Which of these 12 crystals with the cubic perovskite structure reaches a bulk modulus of 53.42 GPa, to within 7.00 GPa? Candidates were calculated one by one, PBE in GPAW 26.7.0.

Earlier calculations give the following volumes per atom for the candidates:

| candidate | volume per atom (Å³) |
|---|---|
| RbCdCl3 | 29.3 |
| RbPbI3 | 52.1 |
| RbSnBr3 | 40.6 |
| TiGeO3 | 11.7 |
| CsCdCl3 | 30.0 |
| CaSiO3 | 9.5 |
| YAlO3 | 10.3 |
| BaIrO3 | 13.4 |
| KCuH3 | 10.4 |
| CsCdF3 | 18.8 |
| RbVF3 | 15.1 |
| BaMoO3 | 13.4 |

Among crystals with the cubic perovskite structure, a larger volume per atom has mostly gone with a lower bulk modulus in earlier results, so the search uses that.

I started with BaIrO3. Result: 162.10 GPa.

The result is too high. CsCdCl3, whose volume per atom is 30.0 Å³ and so larger, gives 30.25 GPa.

A straight line through the last two results puts the target at a volume per atom of about 27.1 Å³. The closest remaining candidate is RbCdCl3 (29.3 Å³), which gives 30.73 GPa.

Below target, so the next candidate has a smaller volume per atom: CsCdF3 at 18.8 Å³. It gives 54.04 GPa.

That is close enough to 53.42 GPa to be within the tolerance, so this crystal is the one sought.